Among 10 crystals of space group R-3c, we seek one whose elastic constant C12 equals 137.8 GPa within 3.0 GPa. The elastic constant C12 is computed with PET-OMat-S in UPET, for a single candidate per run.

The following table gives, for each candidate, the mean nearest-neighbour distance as found in earlier calculations.

```
candidate	mean nearest-neighbour distance (Å)
LaAlO3	2.035
Cu2Br3	2.600
AlBO3	1.500
VBO3	1.523
NbAl5	2.767
NdAlO3	2.012
Al5Cu	2.768
Al5Co	2.706
Al5Ru	2.726
LuBO3	1.558
```

To guide the choice, we rely on a trend seen in earlier results for crystals of space group R-3c: where the mean nearest-neighbour distance is larger, the elastic constant C12 is mostly lower. The first candidate is Al5Co. Its elastic constant C12 comes out as 95.6 GPa. The result is below the target. We therefore choose a candidate with a smaller mean nearest-neighbour distance, namely NdAlO3 (2.012 Å), and obtain 118.6 GPa. The value falls short of the target. A candidate with a smaller mean nearest-neighbour distance is LuBO3 (1.558 Å), and its result is 116.2 GPa. Against expectation, the value for LuBO3 moved away from the target. We keep in mind that the mean nearest-neighbour distance is only a rough guide and carry on. Since we are below the target, we move to a smaller mean nearest-neighbour distance. AlBO3, at 1.500 Å, gives 139.3 GPa. The calculation for AlBO3 gives 139.3 GPa, which meets the target of 137.8 GPa. In total, four runs were needed.